Exercise: setting the volume per atom of PtMo3 (Pm-3n) by changing the pressure

In this exercise, we look for the pressure at which PtMo3 (Pm-3n) has a volume per atom of 14.597 Å³, to within 0.050 Å³. The calculations use r2SCAN in GPAW. You can only run the calculation at the following settings: 0, 5, 10 and 20 GPa.

Our first run is at 0 GPa. The result is 15.528 Å³. We move to 5 GPa, since the value so far is too high and pressure lowers the volume per atom. This run gives 15.258 Å³. A linear estimate based on the last two runs points to about 17.2 GPa. We take the nearest available setting, 20 GPa, which gives 14.573 Å³. This is within the tolerance, so the search ends here.